### Tuning the ionisation energy of GeSn (zinc blende) through the thickness of a hydrogen-capped film with (110) faces

Here is our question. At which thickness of a hydrogen-capped film with (110) faces does the ionisation energy of GeSn (zinc blende) reach 4.94 eV, within 0.02 eV? We answer it with PBE calculations in GPAW 26.7.0. Only the following settings can be chosen for a run: 4.4, 6.6, 8.8 and 11 Å.

We begin at 6.6 Å. The first run gives 4.67 eV. The value falls short of the target. To learn which way to go, we need another point. At 8.8 Å we obtain 4.55 eV. That step took us away from the target. We turn around and try 4.4 Å. We get 4.95 eV. The result is close enough to the target of 4.94 eV. We can stop the search now.